Which of 11 crystals that contain zirconium has a Fermi velocity of 1.8 ×10⁵ m/s, within 0.2 ×10⁵ m/s? The Fermi velocity is calculated for one candidate at a time, with PBEsol in FLEUR. Before the present calculations, all structures were relaxed with r2SCAN. The following table gives the known mean atomic mass of every candidate.

```
candidate  structure  mean atomic mass (u)
ZrNbPt2         Amm2                143.57
LuZrN2          R-3m                 73.55
ZrN        rock salt                 52.62
MgZr            R-3m                 57.76
ZrNbNi2           Pm                 75.38
ZrC        rock salt                 51.62
ZrTiC2          R-3m                 40.78
ZrTiN2          R-3m                 41.78
ZrMoCN           R3m                 53.30
LaZrN2          R-3m                 64.54
ZrAu2         I4/mmm                161.72
```

The choice is guided by earlier results for crystals that contain zirconium, which show that those with a higher mean atomic mass mostly have a lower Fermi velocity.

1. We begin with ZrC, which gives 5.6 ×10⁵ m/s.
2. The value is above the target, which points to a higher mean atomic mass. Accordingly, ZrNbNi2 (mean atomic mass 75.38 u) is calculated and gives 1.9 ×10⁵ m/s.

With this value the target of 1.8 ×10⁵ m/s is met within the tolerance, and this crystal is taken as the one sought.